### Candidate selection for a required Fermi velocity among crystals of space group P3m1

We require a crystal, from 9 crystals of space group P3m1, whose Fermi velocity is 1.9 ×10⁵ m/s (tolerance 0.1 ×10⁵ m/s). Each candidate is calculated in turn with Quantum ESPRESSO 7.5 at the PBE level. The crystal structures were relaxed beforehand with PBEsol. Known values of mean atomic mass for the candidates are as follows.

| candidate | mean atomic mass (u) |
|---|---|
| RhIr2Mo | 145.82 |
| Co2RhRu | 80.46 |
| FeCoNi | 57.82 |
| TaVCN | 64.48 |
| TaWCN | 97.70 |
| Mn2NCl | 39.83 |
| TiWCN | 64.43 |
| CoNiPd | 74.68 |
| CoAg | 83.40 |

In crystals of space group P3m1, earlier calculations show the Fermi velocity tending to be higher when the mean atomic mass is higher. Candidates are chosen with this in mind.

1. The first candidate is CoNiPd, with a Fermi velocity of 3.1 ×10⁵ m/s.
2. Being too high, this points towards a lower mean atomic mass. The candidate Mn2NCl, with a mean atomic mass of 39.83 u, gives 1.9 ×10⁵ m/s.

That identifies the crystal sought. The search is complete after two runs.